Target: a volume per atom of 20.272 Å³ ± 0.050 Å³ for Ta2SO4 (C2/m). Setting varied: pressure. Method: PBEsol in ABINIT. Runs are available only at 0, 1.5, 3 and 6 GPa.

We begin at 6 GPa and obtain 19.697 Å³. The current value is too low, and pressure lowers the volume per atom. This points to 1.5 GPa as the next setting. It gives 20.526 Å³. A straight line through the last two runs reaches the target at about 2.9 GPa. The nearest available setting, 3 GPa, gives 20.256 Å³. The value falls inside the tolerance, and the search ends here.